Finding the biaxial strain in its plane that gives SnS2 (single layer) the wanted mean nearest-neighbour distance

We look for the biaxial strain in its plane at which SnS2 (single layer) has a mean nearest-neighbour distance of 2.593 Å, within 0.001 Å, and run PBEsol+D3(BJ) calculations in Quantum ESPRESSO to find it. We can run the calculations only at 0, +1, +2 and +3 %.

We begin with 0 %, which gives 2.563 Å. So far the result is too low. We know that stretching a crystal usually moves its atoms apart, so the next run uses +2 % and gives 2.583 Å. The linear estimate from the last two runs points to about +3.0 %, so we run the nearest setting, +3 %, and get 2.593 Å. That is close enough to the target of 2.593 Å, and the search ends.